The question is at which biaxial strain in the (0001) plane the volume per atom of Ga2InBi3 (P3m1) reaches 36.196 Å³, within 0.060 Å³. I answered it with calculations using SevenNet-l3i5 in SevenNet. The available runs are at -1.6, -0.8, 0, +0.8 and +1.6 %, and computing at any other setting was not possible.

Starting at -0.8 %, the result is 35.350 Å³.
Given that stretching a crystal usually gives it more volume and that the result is too low, +0.8 % is next. That run returned 35.919 Å³.
A straight line through the last two runs reaches the target at about +1.58 %. The nearest available setting is +1.6 %, which gives 36.203 Å³.
That is within tolerance of the target, so the search stops here.